We have 12 crystals of space group R3m. We want one whose band gap is 0.50 eV, give or take 0.10 eV. Candidates are calculated one by one with PBEsol in Quantum ESPRESSO 7.5. Below is the formation energy for each candidate. These values come from earlier calculations.

| candidate | formation energy (eV/atom) |
|---|---|
| Hg5TeSeS3 | -0.1457 |
| Cs2SiI3Cl3 | -1.3385 |
| Ti2InN | -1.2133 |
| B2AsN | 0.0718 |
| MgScGa3CdO8 | -2.2294 |
| VMo2Si2N5 | -0.6326 |
| MgGa2O4 | -2.1960 |
| Ti3VWC5 | -0.7060 |
| Cd2Pb3Te2S3 | -0.4297 |
| Be3HgSe2S2 | -0.6565 |
| Mg3Al2O6 | -2.7934 |
| NaAgBrF | -1.3695 |

Earlier results for crystals of space group R3m show a pattern. Those with a higher formation energy mostly have a smaller band gap. This guides our choice.

1. We begin with B2AsN. It gives 0.00 eV.
2. A lower formation energy should bring the value up. So we try Hg5TeSeS3, at -0.1457 eV/atom. The result is 0.00 eV.
3. The result is below the target. We move to Cd2Pb3Te2S3, with a lower formation energy of -0.4297 eV/atom. Its result is 0.46 eV.

That is the crystal we wanted. It took three runs.